To find a formation energy of −1.9135 eV/atom within 0.0600 eV/atom among 11 crystals of space group Immm, candidates are calculated one at a time with rev-vdW-DF2 in CP2K 2026.2.

Earlier calculations give the following values of volume per atom for the candidates.

| candidate | volume per atom (Å³) |
|---|---|
| Zn3Se2S | 18.417 |
| TaPd2 | 15.678 |
| YAl2N3 | 10.789 |
| ZrHf4C5 | 12.536 |
| YSc2N3 | 12.507 |
| YGa2N3 | 11.592 |
| ZrHf4N5 | 11.628 |
| ZrTi2N3 | 10.476 |
| VPt2 | 14.543 |
| Cd3Se2S | 22.524 |
| Hf2TaC3 | 11.874 |

Among crystals of space group Immm, a larger volume per atom has mostly gone with a higher formation energy in earlier results. The choice is guided by this.

We start with Cd3Se2S, whose formation energy comes out as −0.5576 eV/atom.

This is too high, so a crystal with a smaller volume per atom follows: VPt2 (14.543 Å³), which gives −0.5688 eV/atom.

Too high. The next candidate has a smaller volume per atom: ZrTi2N3, at 10.476 Å³, gives −1.9366 eV/atom.

The search therefore ends here, with this crystal as the one sought.